Which of 8 crystals of space group Pmc2_1 that contain oxygen has a lattice parameter b of 5.196 Å, to within 0.030 Å? Each candidate is calculated in turn with PBE in the unnamed code.

The candidates are listed below with their mean atomic mass, which is already known.

```
candidate,mean atomic mass (u)
InCuSnO4,51.6
TaNbO5,50.6
InAgSnO4,57.9
Li2MnFeAs2O8,28.7
MgZnO2,30.4
MgZnSnO4,38.9
NaInSnO4,45.8
InAuSnO4,70.6
```

The choice is guided by earlier results for crystals of space group Pmc2_1 that contain oxygen: in these, the lattice parameter b is mostly larger where the mean atomic mass is higher.

Starting with InAgSnO4, the result is 5.829 Å.

This is too high, so a crystal with a lower mean atomic mass is tried next: MgZnO2, whose mean atomic mass is 30.4 u. It gives 5.673 Å.

As the result is too high, the search moves to a lower mean atomic mass, choosing Li2MnFeAs2O8 (28.7 u). This gives 4.951 Å.

The search ended without a match. Going by the results so far and the rule that guided the search, the wanted crystal should have a mean atomic mass between 28.7 u and 30.4 u, but none of the untried candidates falls within that range. The closest result was that of Li2MnFeAs2O8, at 4.951 Å.